The isotropic strain at which Cs2AgBiBr6 (Fm-3m) reaches a target pressure

At which isotropic strain does the pressure of Cs2AgBiBr6 (Fm-3m) come to 3.8 GPa, within 0.2 GPa? I answered this with calculations using LDA in the unnamed plane-wave code. Only -3, -2.25, -1.5 and −0.75 % can be used as settings.

A first run at −2.25 % results in 2.7 GPa. The value so far is too low. Since compressing the lattice raises the pressure, I moved to −3 %, which gave 3.8 GPa. That is close enough to the target of 3.8 GPa, and no further runs were needed.